**Picking out one of the crystals of space group P6_3/mmc that contain antimony with a given heat capacity at 300 K**

Here there are 8 crystals of space group P6_3/mmc that contain antimony, and the goal is the one whose heat capacity at 300 K comes to 22.93 J/(K·mol of atoms), within 0.05 J/(K·mol of atoms). Each candidate is calculated separately with PET-OMAD-S, using UPET 0.3.1. Earlier calculations provide the mean nearest-neighbour distance for all of the candidates, collected in this table:

| candidate | mean nearest-neighbour distance (Å) |
|---|---|
| BaAgSb | 3.0462 |
| BaLiSb | 3.0768 |
| BaAuSb | 3.0219 |
| Li3Sb | 2.6794 |
| KZnSb | 2.9573 |
| SrAuSb | 2.9530 |
| K3Sb | 3.5001 |
| Na3Sb | 3.1058 |

We lean on earlier results for crystals of space group P6_3/mmc that contain antimony here, which show that those with a larger mean nearest-neighbour distance mostly also have a higher heat capacity at 300 K.

The first calculation is for SrAuSb, and the result is 24.72 J/(K·mol of atoms). The value lies above the target. A crystal with a smaller mean nearest-neighbour distance should help, so Li3Sb (2.6794 Å) is next, giving 22.93 J/(K·mol of atoms). That matches the target of 22.93 J/(K·mol of atoms), so this is the crystal the search was after.